### Share of Sb replaced by As required for a target longitudinal speed of sound in BSb (zinc blende)

The aim is to find the share of Sb replaced by As at which BSb (zinc blende) has a longitudinal speed of sound of 7.080 km/s, to within 0.090 km/s. Calculations were performed with AM05 using VASP. The search is restricted to the computed settings, namely 0, 25, 50, 75 and 100 %.

The run at 25 %, the first of the series, gives 6.289 km/s. The value is too low, and a single point does not indicate the direction of change. A second run at 75 % gives 7.121 km/s.

With this result the target of 7.080 km/s is met within the tolerance, and the search ends. Between the calculated points, the value of 7.080 km/s itself corresponds to approximately 72.5 %.